Which of 14 crystals of space group R3m has a minimum direct gap of 2.35 eV, within 0.05 eV? The minimum direct gap is calculated with PBE in SIESTA 5.4.2, one candidate at a time. Earlier calculations provide the following volume per atom for the candidates.

\begin{tabular}{lr}
\hline
candidate & volume per atom (Å³) \\
\hline
TiSiC2 & 11.97 \\
Mg2Cd3O5 & 15.23 \\
HgPb3Te4 & 45.49 \\
KNbSe3 & 28.15 \\
K4ZnAsP & 36.25 \\
V2MnCoAs2 & 14.24 \\
MgSiN2 & 11.24 \\
GaAlSb2 & 30.40 \\
HfSiC2 & 13.36 \\
GeTe & 29.35 \\
NaCuBrCl & 21.87 \\
Mg5TeSeS3 & 26.45 \\
ZrSiC2 & 13.57 \\
Mg4Zn3O7 & 9.88 \\
\hline
\end{tabular}

In earlier results for crystals of space group R3m, the volume per atom and the minimum direct gap mostly move in opposite directions: a larger volume per atom comes with a smaller minimum direct gap. The search uses this.

The first candidate is MgSiN2. Its minimum direct gap comes out as 1.33 eV. Since the value is too low, the search moves to a smaller volume per atom. Mg4Zn3O7, with 9.88 Å³, gives 2.34 eV. The target was 2.35 eV. This crystal meets it within the tolerance, so the search stops here.